The task is to find the biaxial strain in the (0001) plane at which Ga2TeSe (P-3m1) has a density of 5.03 g/cm³, within 0.01 g/cm³. Calculations with PBE+D3(BJ) in GPAW provide the answer. For this task, you pick your runs from 0, +1.2, +2.4 and +3.6 % and from nothing else.

You start at 0 % and obtain 5.27 g/cm³. So far the result is too high. We know that stretching a crystal usually lowers its density. This tells us which side to search, and the next run uses +2.4 %, which gives 5.11 g/cm³.

From a linear estimate, the target lies at about +3.6 %. You run the nearest setting, +3.6 %, which gives 5.03 g/cm³. With this result the search is complete.